**Which of the crystals with the rock-salt structure has the longitudinal speed of sound we want?**

I look among 9 crystals with the rock-salt structure for one with a longitudinal speed of sound of 3.6 km/s, within 0.1 km/s. Each candidate is calculated separately with optB88-vdW in SIESTA 5.4.2.

For each candidate, the mean nearest-neighbour distance is known from earlier work, and I collect the values in the following table.

| candidate | mean nearest-neighbour distance (Å) |
|---|---|
| NaBr | 2.9885 |
| LaS | 2.9534 |
| ZrN | 2.3034 |
| HfN | 2.2729 |
| ZnO | 2.1506 |
| ScS | 2.6112 |
| TiN | 2.1273 |
| YS | 2.7664 |
| CdS | 2.7536 |

I choose the candidates using a trend from earlier results: among crystals with the rock-salt structure, the longitudinal speed of sound is mostly lower where the mean nearest-neighbour distance is larger. The first candidate is ScS, and its longitudinal speed of sound comes out as 7.1 km/s. The result is above the target. I therefore choose NaBr, with a larger mean nearest-neighbour distance of 2.9885 Å, and get 3.5 km/s. That fits 3.6 km/s within the tolerance, and the search ends after two runs.